Matching a chosen reflectance at 589 nm within a set of crystals of three elements

Which of these 11 crystals of three elements reaches a reflectance at 589 nm of 66 %, to within 2 %? To find out, we run PBEsol calculations in VASP, one crystal after another. Each candidate's band gap is known from previous calculations and is listed below.

| candidate | structure | band gap (eV) |
|---|---|---|
| AlAgSe2 | I-42d | 1.08 |
| LaYO3 | cubic perovskite | 2.04 |
| TiAlRu6 | Pmm2 | 0.00 |
| Nb2MoO8 | Cmm2 | 1.29 |
| ZnCuO2 | P3m1 | 0.00 |
| TiAlNi6 | Pmm2 | 0.00 |
| GeSnP2 | I-42d | 0.00 |
| Cu4AuSn | C2 | 0.00 |
| Mg3BN3 | P4/mmm | 0.15 |
| CaHF | P4/nmm | 2.44 |
| FeRuSi4 | Pmma | 0.00 |

Previous results for crystals of three elements show reflectance at 589 nm mostly decreasing as band gap increases, so the candidates are chosen with that in mind.

To begin, we calculate LaYO3 and obtain 21 %. The result is below the target. Next is Mg3BN3, whose band gap is smaller at 0.15 eV, and it comes out at 16 %. For Mg3BN3, the value went the wrong way despite the rule of thumb. The band gap does not tell the whole story. Since we fell short, the next choice is TiAlRu6, with a smaller band gap of 0.00 eV. Its result is 67 %. That matches 66 % within the tolerance, so this crystal is the one, found after three runs.